### Finding the strain along a shortest lattice vector under uniaxial stress that gives BN (single layer) a desired band gap

This section seeks the strain along a shortest lattice vector under uniaxial stress at which BN (single layer) attains a band gap of 4.633 eV, to within 0.006 eV, using PBE as implemented in CP2K 2026.2. Calculations are available only at -2.4, -1.2, 0, +1.2 and +2.4 %, so the answer can be given only in terms of these settings.

The first setting tried is 0 %, which gives 4.672 eV. Since the result is too high and the direction of change is not yet known, a second run is carried out at +2.4 %, which yields 4.599 eV. A linear estimate based on the last two runs puts the target near +1.3 %. Since the closest setting available is +1.2 %, the run is made there, with a result of 4.637 eV. No further calculation is required, as this result already lies within the tolerance.